# Matching a target effective electron mass among crystals that contain sulfur

Question: which of 13 crystals that contain sulfur reaches an effective electron mass of 0.55 mₑ, within 0.05 mₑ? Candidates are taken one by one and calculated with PBE in CP2K 2026.2. The table below collects the band gap for every candidate, as found in earlier calculations.

\begin{tabular}{lrr}
\hline
candidate & structure & band gap (eV) \\
\hline
NaYS2 & R-3m & 2.4 \\
BaSrSO & R3m & 2.4 \\
MgGa2Se2S2 & C2 & 2.0 \\
YTaPb2S6 & C2/m & 0.7 \\
Rb2Al2SO3 & R-3m & 3.1 \\
Ca4Zr4S7O5 & P1 & 2.0 \\
Zn4HgS5 & R3m & 0.8 \\
Zn7Se2S5 & R3m & 1.3 \\
Zn3Hg2SeS4 & Imm2 & 0.4 \\
Cs2Pd2PtS4 & Fmmm & 1.2 \\
MgCd2Se2S & P-3m1 & 0.4 \\
Zr3HfS8 & C222 & 0.3 \\
Li6HS2Cl & C2 & 3.4 \\
\hline
\end{tabular}

Earlier results for crystals that contain sulfur show that those with a larger band gap mostly have a larger effective electron mass. This guides the choice of the next candidate.

1. For MgGa2Se2S2, the first candidate, the result is 0.21 mₑ.
2. Since the value lies below the target, we take NaYS2, whose band gap is larger at 2.4 eV. Its result is 0.58 mₑ.

This crystal is the one that was looked for, so the search stops here.